Calculations with PBE, performed in ABINIT 10.8.3, are used to determine the biaxial strain in the (0001) plane at which ScGa2InO6 (R3) attains a density of 5.655 g/cm³, to within 0.008 g/cm³. The set of settings at which calculations were possible is limited to 0, +0.8, +1.6 and +2.4 %.

Calculated at 0 %, the value is 5.811 g/cm³. The value obtained so far is too high. Since stretching a crystal usually lowers its density, the next run uses +0.8 %, which gives 5.758 g/cm³. On a linear estimate from the last two points, the target should be reached at roughly +2.35 %. At +2.4 %, the nearest setting available, the calculation gives 5.653 g/cm³. The result is therefore within the tolerance, and the search concludes.

For reference, the table below lists every run discussed so far, arranged in the order of execution.

| strain (%) | density (g/cm³) |
|---|---|
| 0 | 5.811 |
| 0.8 | 5.758 |
| 2.4 | 5.653 |